This search looks for the strain along [001] under uniaxial stress that gives LaMg (CsCl type) a transverse strain of −0.41 % ± 0.07 %. The runs are made with PBE in SIESTA. Runs are possible only at -2, -1, +1 and +2 %.

The search begins at +2 %, which gives −0.79 %. So far the value is too low. It is known that a crystal that is stretched in one direction usually shrinks across it. This points to −1 % as the next setting. The result is 0.33 %. By a straight line through the last two results, the target lies at about +1.0 %. The nearest setting available is +1 %. There the result is −0.37 %. This matches the target of −0.41 % within the tolerance. The search stops here.